The aim is a Debye temperature of 1060.88 K (within 30.00 K) among 12 crystals that contain boron. PBEsol calculations in the unnamed code treat one candidate at a time. Each candidate's mean atomic mass, available beforehand, is tabulated below.

\begin{tabular}{lrr}
\hline
candidate & structure & mean atomic mass (u) \\
\hline
ZrNbB4 & P6/mmm & 37.9 \\
AlB2Sb3 & C222\_1 & 69.0 \\
Mg2Ni3B & R-3m & 39.2 \\
Pb3BPO3 & P6\_3/mmc & 88.9 \\
ScNbB4 & P6/mmm & 30.2 \\
B6Sb5P & P31m & 58.7 \\
Al2Ga3In2BP8 & Pm & 47.0 \\
B2PN & Cm & 16.7 \\
YAg2B2C & I4/mmm & 56.4 \\
Ba3BPO3 & P6\_3/mmc & 62.7 \\
GaCu2BSe4 & I-4 & 65.4 \\
AlCu2BSe4 & I-4 & 60.1 \\
\hline
\end{tabular}

Earlier results for crystals that contain boron indicate that those with a higher mean atomic mass mostly have a lower Debye temperature, which is used to guide the search. Starting with Mg2Ni3B yields 562.37 K. A lower mean atomic mass is needed, and ScNbB4 (30.2 u) is calculated next, returning 1051.04 K. With this, the crystal sought is found after two runs.